Calculations with r2SCAN in the unnamed plane-wave code are used to find which of 13 crystals of four elements has a transverse speed of sound of 4.386 km/s, within 0.100 km/s. They are made for one candidate at a time. For each candidate, the volume per atom is already known from previous calculations, and the table below gathers them.

| candidate | volume per atom (Å³) |
|---|---|
| SrVNiAs2 (I-4m2) | 19.8 |
| SiGeSn2O8 (P2/m) | 10.3 |
| Cs2CuAuO2 (C2/m) | 28.2 |
| AgPdSnSb (P3m1) | 22.1 |
| Ga2CuPS2 (I-4m2) | 19.2 |
| AlGaInN3 (P6_3mc) | 12.4 |
| Al4Co2RhRu (I4/mmm) | 12.3 |
| SiGeSnO6 (P1) | 14.4 |
| ZnCu2GeSe4 (I-42m) | 21.8 |
| Li2NbSbO6 (R-3) | 10.5 |
| Rb2CuAuO2 (C2/m) | 25.5 |
| K2InAgCl6 (Fm-3m) | 27.8 |
| In2CuSbSe2 (I-4m2) | 28.0 |

The choice is guided by what earlier results show for crystals of four elements: a larger volume per atom usually comes with a lower transverse speed of sound. The first candidate is SiGeSn2O8, whose transverse speed of sound comes out as 4.505 km/s. The result lies above the target. We therefore turn to a crystal with a larger volume per atom, namely Li2NbSbO6 (10.5 Å³), and obtain 4.592 km/s. Contrary to the rule of thumb, Li2NbSbO6 lies further from the target. Evidently the volume per atom is not the whole story, and we continue. To bring the value down, we move to a larger volume per atom and take Al4Co2RhRu, at 12.3 Å³. The calculation gives 4.320 km/s. Its result lies within the tolerance of the target, so this is the crystal sought, found after three runs.